For MoP (WC type), the density should reach 7.46 g/cm³, within 0.01 g/cm³. The strain along [11-20] under uniaxial stress needed is found with MACE-MPA-0 in MACE 0.3.16. Calculations are available only at -3, -2, -1 and 0 %.

A first run at 0 % yields 7.43 g/cm³.

-2 % comes next and gives 7.51 g/cm³. It was chosen because the value so far is too low and stretching a crystal usually lowers its density.

A linear estimate from the last two runs puts the target near -0.8 %. The closest available setting is -1 %, which gives 7.47 g/cm³.

The result is within the tolerance, and no further run is needed.

All runs described above are collected here in order.

```
strain (%)  density (g/cm³)
0                      7.43
-2                     7.51
-1                     7.47
```